### Search among crystals that contain phosphorus for a wanted volume per atom

The task was to find which of 9 crystals that contain phosphorus had a volume per atom of 12.3 Å³, within 0.5 Å³. The volume per atom was calculated with r2SCAN in VASP 6.6.1 for one candidate at a time.

For all candidates, the mean atomic mass was available in advance, as listed in the following table.

```
candidate            mean atomic mass (u)
Al2In3As3P2 (R3m)                   68.51
TaNbWP3 (Amm2)                      91.77
Mg4PbBi2P2 (P4/mmm)                 87.15
Ga3In5Sb5P3 (Pm)                    92.81
B5As2P3 (R3m)                       29.68
Li2AgP (P6_3/mmc)                   38.18
TaNb3P4 (Pmm2)                      72.95
AlGa4InAs5P (Cm)                    68.86
Al3Ga6In2SbP12 (C2)                 50.93
```

Among crystals that contain phosphorus, earlier results indicated that the volume per atom was mostly larger where the mean atomic mass was higher. The search was guided by this.

The first candidate was Ga3In5Sb5P3, whose volume per atom came out at 29.1 Å³. The result was above the target, and we moved to a lower mean atomic mass with B5As2P3 (29.68 u), which gave 12.5 Å³. This was the crystal we had been looking for, and the search ended there.